Among 12 crystals that contain hafnium, we look for one with a band gap of 3.315 eV, within 0.200 eV. The band gap is calculated with LDA in SIESTA 5.4.2 for one candidate after another. We did not relax the structures with the same method: that step had already been done with r2SCAN.

The table below lists the mean atomic mass of each candidate, which is already known.

```
candidate           mean atomic mass (u)
HfSi5Ge3C3 (P3m1)                  47.74
MgHf2O5 (Cmcm)                     57.66
SrCaHf2O6 (P4/mmm)                 58.07
HfO2 (Pbca)                        70.16
HfWO4 (Cmmm)                       71.05
Zr2Hf3N5 (Immm)                    78.80
HfTiO4 (P-4m2)                     48.39
ScHf3N4 (Pm-3m)                    79.56
MgHfAl2O6 (R32)                    35.28
HfSi3PbO9 (P-6c2)                  43.85
Hf5InN6 (C2/m)                     90.94
Zr4HfO10 (Immm)                    46.89
```

We let earlier results for crystals that contain hafnium guide the choice. In those, a higher mean atomic mass mostly came with a smaller band gap. The first candidate is MgHfAl2O6, and its band gap comes out as 3.807 eV. Too high, then, and so the next candidate should have a higher mean atomic mass. We take HfSi3PbO9 (43.85 u) and find 3.552 eV. Joining the last two results by a straight line, we expect the target at a mean atomic mass near 51.82 u. The closest remaining candidate is HfTiO4 (48.39 u), which gives 2.326 eV. A linear estimate from the last two results points to a mean atomic mass of about 44.73 u. Of those left, Zr4HfO10 is nearest at 46.89 u. It gives 3.241 eV. This is our crystal: Zr4HfO10 gives 3.241 eV, which meets the target of 3.315 eV. The search took four runs.